**Target volume per atom: a search over crystals of two elements**

Which of 9 crystals of two elements has a volume per atom of 13.77 Å³, within 0.20 Å³? The volume per atom is calculated one candidate at a time with revPBE in GPAW.

The mean atomic mass of each candidate is already known. It is listed below.

```
candidate          mean atomic mass (u)
AlN (zinc blende)                  20.5
Ge3N4 (Fd-3m)                      39.1
SiO2 (rutile)                      20.0
SnO2 (rutile)                      50.2
Si3N4 (Fd-3m)                      20.0
Zr3N4 (Fd-3m)                      47.1
Ga2O3 (C2/m)                       37.5
Sn3N4 (Fd-3m)                      58.9
ZnO (rock salt)                    40.7
```

For crystals of two elements, a higher mean atomic mass mostly goes with a larger volume per atom. The choice of candidate follows this. First candidate: AlN. Result: 10.89 Å³. Too low. Next is ZnO, whose mean atomic mass is higher at 40.7 u. The result is 10.35 Å³. Contrary to the rule of thumb, the result for ZnO moved away from the target. The mean atomic mass is not the only factor here. We go on. To bring the value up, a crystal with a higher mean atomic mass is chosen. This is Sn3N4 (58.9 u), which gives 13.72 Å³. This crystal is the one that was looked for.